# Selection from crystals that contain silver by formation energy

Which of 11 crystals that contain silver has a formation energy of −0.36 eV/atom, within 0.03 eV/atom, is examined here with r2SCAN in the unnamed plane-wave code, the formation energy being calculated for one candidate at a time.

The volume per atom of each candidate, known from earlier calculations, is listed in the following table.

```
candidate              volume per atom (Å³)
Ag4Br3Cl (Pm-3m)                      23.52
InCu2Ag (P4/mmm)                      15.31
AgBr (CsCl type)                      22.67
MgZnAg (Cmcm)                         17.78
AlCuAg (half-Heusler)                 16.83
Cu2Ag2SO (Cmm2)                       18.40
ScZrAg3Hg3 (Pm)                       19.88
LiTa2AgSe6 (R3)                       22.75
Ti3Ag (P6_3/mmc)                      17.04
InAgPBr (P2/m)                        22.75
ScAgS2 (P3m1)                         20.88
```

The choice of candidates was guided by earlier results for crystals that contain silver, according to which those with a larger volume per atom mostly show a lower formation energy. A value of 0.04 eV/atom is found for the first candidate, InCu2Ag. The value is too high, and MgZnAg, having a larger volume per atom of 17.78 Å³, is therefore examined. It gives 0.02 eV/atom. This result is too high, so a crystal with a larger volume per atom is taken next: ScZrAg3Hg3, with a volume per atom of 19.88 Å³. It gives −0.17 eV/atom. From a straight line through the last two points, the target is expected near a volume per atom of 21.98 Å³. Among those remaining, AgBr (22.67 Å³) is nearest, and its calculation gives −0.37 eV/atom. This crystal is therefore the one that was sought, and the search was concluded after four runs.